Setting the change in volume per atom of LaHfNO2 (Pmma) by pressure

Target: a change in volume per atom of −4.2 % for LaHfNO2 (Pmma), within 0.2 %. Setting: pressure. Method: MACE-MPA-0+D3(BJ) in MACE. Runs can be done only at 3, 6, 9 and 12 GPa, and at no other settings.

We start at 3 GPa, which gives −1.5 %. Run one used an extreme setting, and its value was too high. That leaves settings on one side only, and 9 GPa comes next, giving −4.2 %. Close enough to −4.2 %, so no further runs are needed.